At what biaxial strain in the (001) plane does LaAl2BiO6 (P4_2/mcm) have a mean nearest-neighbour distance of 2.0281 Å, within 0.0010 Å? Calculations with PET-OMat-S in UPET 0.3.1 answer this. Runs exist for -3, -2, -1 and 0 % only.

The first run, at 0 %, gives 2.0356 Å. So far the result is too high, and stretching a crystal usually moves its atoms apart. The search therefore moves to -1 %, which gives 2.0279 Å. With that, the result lies within the tolerance, and the search stops after two runs. Interpolation between the runs places an exact 2.0281 Å at roughly -0.97 %.